Which pressure gives TiAl (P4/mmm) a mean nearest-neighbour distance of 2.760 Å, within 0.002 Å? Runs with CHGNet 0.3.0 in the chgnet package settle this. The runs are restricted to 0, 1.5, 3 and 6 GPa, and no other settings are available.

Starting at 0 GPa, the calculation gives 2.769 Å. So far the result is too high, and pressure usually brings the atoms closer together. This points to 1.5 GPa, where we obtain 2.760 Å. That is close enough to the target, so we stop here.